We look among 15 films with (11-20) faces for one with an ionisation energy of 5.700 eV, within 0.100 eV. The candidates are calculated one after the other with PBEsol, using VASP 6.6.1. The table below lists the band gap of each candidate, taken from earlier calculations.

| candidate | crystal structure | film | band gap (eV) |
|---|---|---|---|
| AlGa3AsP3(11-20) | R3m | 7.8 Å | 1.089 |
| AlInAsP(11-20) | R3m | 10.2 Å | 0.856 |
| Li2SnN2(11-20) | P-3m1 | 6.5 Å | 0.835 |
| ScAl3N4(11-20) | P3m1 | 8.0 Å | 2.537 |
| Rb4PdPtC4(11-20) | P-3m1 | 10.7 Å | 1.044 |
| ScBN2(11-20) | P3m1 | 9.1 Å | 1.093 |
| Pb5TeSeS3(11-20) | R3m | 8.6 Å | 1.132 |
| KInS2(11-20) | R-3m | 5.8 Å | 1.713 |
| YInTeSe(11-20) | R3m | 8.4 Å | 0.823 |
| MgZn2S3(11-20) | P3m1 | 7.7 Å | 2.690 |
| Mg2Cd3Te5(11-20) | R3m | 9.2 Å | 1.797 |
| ZnSe(11-20) | wurtzite | 11.9 Å | 1.893 |
| AgInTe2(11-20) | R-3m | 4.2 Å | 1.742 |
| B5Sb2AsP2(11-20) | R3m | 6.9 Å | 0.270 |
| GaBN2(11-20) | P3m1 | 7.2 Å | 2.084 |

Among films with (11-20) faces, a larger band gap has mostly gone together with a higher ionisation energy in earlier results, and this is used to choose among the candidates.

Starting with YInTeSe(11-20), we obtain an ionisation energy of 4.153 eV.

The result is below the target. We therefore move to a larger band gap and take Mg2Cd3Te5(11-20) (1.797 eV), which gives 5.524 eV.

From the last two results, a straight line suggests a band gap of about 1.922 eV. The remaining candidate closest to this is ZnSe(11-20) (1.893 eV), giving 5.744 eV.

This crystal meets the requirement, and the search is complete.